The task is to find a thickness of a film with (110) faces for TiFe (CsCl type). At that thickness of a film with (110) faces, the density of states near the Fermi level should be 0.9 states/eV per atom, within 0.1 states/eV per atom. Calculations with PBEsol in VASP answer this. The settings at which a calculation may be performed are restricted to 4.1, 8.2, 12.4 and 16.5 Å.

The first run is at 16.5 Å. It gives 0.6 states/eV per atom. An end setting was tried first, and the value was too low. The remaining settings all lie on one side of it. Next comes 12.4 Å, which gives 0.7 states/eV per atom. The direction was right. The step was too short. So 4.1 Å is next, and it gives 1.4 states/eV per atom. Now the target is enclosed by the runs at 4.1 Å and 12.4 Å. The next setting, 8.2 Å, sits between them. It gives 0.9 states/eV per atom. The value is close enough to the target. No further runs are needed.